rev-vdW-DF2 calculations in VASP, one candidate at a time, are used to find which of 8 crystals of space group R32 that contain nitrogen has a formation energy of −1.03 eV/atom to within 0.04 eV/atom. The table lists the volume per atom of each candidate, taken from earlier calculations.

```
candidate  volume per atom (Å³)
AlBN2                    11.063
B3AsN2                   13.272
Ta2NbN3                  10.889
InBN2                    12.865
B6SbN5                   11.498
Ta2VN3                   10.146
B3PN2                    12.496
B3SbN2                   14.615
```

For crystals of space group R32 that contain nitrogen, earlier results link volume per atom and formation energy: where the volume per atom is larger, the formation energy is mostly higher as well. This sets the order of the search.

The search starts at B6SbN5, which gives a formation energy of −0.38 eV/atom. To bring the value down, Ta2VN3 is chosen for its smaller volume per atom (10.146 Å³). Result: −1.33 eV/atom. Linear estimate: target near volume per atom 10.573 Å³. Ta2NbN3, at 10.889 Å³, is closest among those left and gives −1.32 eV/atom. Below target. Next is AlBN2, with a larger volume per atom of 11.063 Å³: −1.02 eV/atom. This crystal matches the target within the tolerance, which ends the search after four runs.